The task is to find, among 11 crystals that contain tellurium, one whose volume per atom is 26.9 Å³ to within 0.5 Å³. Each candidate is calculated separately with SCAN in GPAW. Each candidate's mean atomic mass is already available, as the table shows.

```
candidate     structure  mean atomic mass (u)
ZrTeO      half-Heusler                  78.3
Cd4TeSe3             Cm                 101.8
Tl2Te5             I4/m                 149.5
ZnCdTe2            P3m1                 108.2
B2Te5              I4/m                  94.2
CdTe        zinc blende                 120.0
ZnTe          rock salt                  96.5
Zn4TeSeS2         P-42m                  66.5
Zn3TeSe2          I-4m2                  80.3
BaTe          rock salt                 132.5
Cd2TeSe           P-4m2                 107.8
```

Among crystals that contain tellurium, a higher mean atomic mass mostly goes with a larger volume per atom, according to earlier results. We use this to choose the next candidate.

Our first choice is Cd2TeSe, and its volume per atom is 31.4 Å³. Too high. A lower mean atomic mass should help, so the next candidate is B2Te5, with a mean atomic mass of 94.2 u. It gives 26.9 Å³. The search is therefore complete after two runs, and this crystal is the answer.